Goal: a transverse speed of sound of 4.01 km/s, within 0.10 km/s. Candidates: 15 crystals of two elements. Method: PET-OMat-S in UPET, one candidate per run. From earlier calculations, the mean nearest-neighbour distance of each candidate is known:

```
candidate,structure,mean nearest-neighbour distance (Å)
Si7Ge,P-43m,2.376
NiPd,P-3m1,2.531
SiGe,C2/m,2.396
Al2Pt,antifluorite,2.580
MnCo2,cubic Laves,2.489
Co5Pd3,C2/m,2.546
ZnAu3,Cu3Au type,2.896
CoNi2,P-3m1,2.471
Cu2Ag,cubic Laves,2.597
Ni7Si4,P-6m2,2.311
OsO3,ReO3 type,1.886
HgPt,P4/mmm,2.909
CePt,CsCl type,3.095
InNi3,I4/mmm,2.612
Ta6Al7,R-3m,2.653
```

We use a trend from earlier results. In crystals of two elements, the transverse speed of sound is mostly lower when the mean nearest-neighbour distance is larger. We start with SiGe. The result is 3.72 km/s. Below the target. Next candidate: Ni7Si4, with a smaller mean nearest-neighbour distance of 2.311 Å. Result: 2.94 km/s. For Ni7Si4, the value moved the wrong way. The mean nearest-neighbour distance alone does not decide the result. We continue. Since the result is too low, we choose a crystal with a smaller mean nearest-neighbour distance. This is OsO3, at 1.886 Å. Its result is 4.04 km/s. That matches the target. The search stops here.